Finding the strain along [001] under uniaxial stress that gives Y6ScAlN8 (C2/m) a chosen volume per atom

Problem: find the strain along [001] under uniaxial stress for which the calculated volume per atom of Y6ScAlN8 (C2/m) lies within 0.010 Å³ of 13.018 Å³. Method: PBEsol, in VASP 6.6.1. Only the following settings are available for runs: -3, -2, -1 and 0 %.

The first run, at 0 %, gives 13.195 Å³.

Because stretching a crystal usually gives it more volume, a result that is too high points toward -2 %. Running at -2 %, we obtain 13.058 Å³.

A straight line through the last two runs reaches the target at about -2.6 %. The nearest available setting is -3 %, which gives 12.996 Å³.

Between -3 % and -2 %, which are adjacent settings, the result crosses the target of 13.018 Å³. Neither of them is within the tolerance, however. Of the two, -3 % comes closest with 12.996 Å³. Drawing a straight line between the two results, we would expect the target at about -2.6 %.